## Determination of the strain along [010] under uniaxial stress at which AlGa3O6 (Cm) reaches a specified band gap

The question addressed here is what strain along [010] under uniaxial stress gives AlGa3O6 (Cm) a band gap of 2.68 eV, within 0.01 eV. It is answered by a sequence of PBEsol calculations in VASP 6.6.1. Calculations are available only at the following settings: -2, -1, 0, +1 and +2 %.

The initial setting is 0 %, and the corresponding result is 2.71 eV. This is above the target. Since a single run does not show which direction to take, a second run is made at -2 %. It gives 2.77 eV. A linear estimate based on the last two results places the target near +1.0 %. The closest setting that can be used is +1 %, and it yields 2.67 eV. The deviation from the target is within the tolerance, and the search stops here.

The runs described above are listed below in the order in which they were carried out.

```
strain (%)  band gap (eV)
0                    2.71
-2                   2.77
1                    2.67
```